# Searching crystals of four elements for a given elastic constant C11

Among 12 crystals of four elements, one with an elastic constant C11 of 72 GPa, within 2 GPa, is wanted. Calculations with Stillinger-Weber in LAMMPS treat one candidate at a time.

For each candidate, the mean nearest-neighbour distance is already known from previous calculations. The table below shows these values.

```
candidate           mean nearest-neighbour distance (Å)
Zn4Cd4Te7Se (P3m1)                               2.6261
ZnCd2HgTe4 (P3m1)                                2.7342
Hg4TeSeS2 (P3m1)                                 2.5815
ZnCd2HgSe4 (P3m1)                                2.5527
Cd2Hg2TeSe3 (P3m1)                               2.6495
ZnCdHg2S4 (P3m1)                                 2.4534
Zn2Cd4TeS5 (P3m1)                                2.4630
ZnCd2HgS4 (P3m1)                                 2.4524
Zn3Hg3Se5S (P3m1)                                2.4951
Cd3Hg2SeS4 (R3m)                                 2.5386
Cd6TeSe2S3 (P3m1)                                2.5699
Cd4Hg2Te5Se (P3m1)                               2.7539
```

Among crystals of four elements, a larger mean nearest-neighbour distance has in earlier results mostly gone together with a lower elastic constant C11. The search draws on this tendency.

A first calculation for ZnCd2HgSe4 gives an elastic constant C11 of 100 GPa. The result exceeds the target. We therefore turn to ZnCd2HgTe4, whose mean nearest-neighbour distance of 2.7342 Å is larger. Its value is 75 GPa. The next candidate, Cd4Hg2Te5Se, has a larger mean nearest-neighbour distance of 2.7539 Å, since the last result was too high. It gives 72 GPa. This lies within the tolerance. This crystal is the one that was sought.